Aim: among 15 crystals of space group P-43m that contain selenium, find one with a transverse speed of sound of 2.9 km/s, within 0.1 km/s. Candidates are calculated one by one with PET-OMAD-S in UPET. Earlier calculations give the volume per atom of each candidate:

```
candidate,volume per atom (Å³)
Be4Se3S,16.18
Hg4TeSe3,30.26
MgZn3Se4,23.29
Zn4SeO3,13.94
Cd4SeS3,25.55
MgBe3Se4,19.06
Hg3PbSe4,31.12
Zn4SeS3,19.97
Cd3HgSe4,28.30
Hg4SeS3,26.17
K7NaSe4,35.42
Mg3BeSe4,23.54
ZnHg3Se4,27.03
Mg4TeSe3,27.84
Mg3ZnSe4,25.18
```

For crystals of space group P-43m that contain selenium, earlier results suggest that the transverse speed of sound is mostly lower where the volume per atom is larger, so the choice follows the volume per atom.

First up is Mg3ZnSe4, at 2.0 km/s. To go up, the next choice is MgBe3Se4, whose volume per atom of 19.06 Å³ is smaller. It gives 3.0 km/s. With this result the search has found its crystal, after two runs.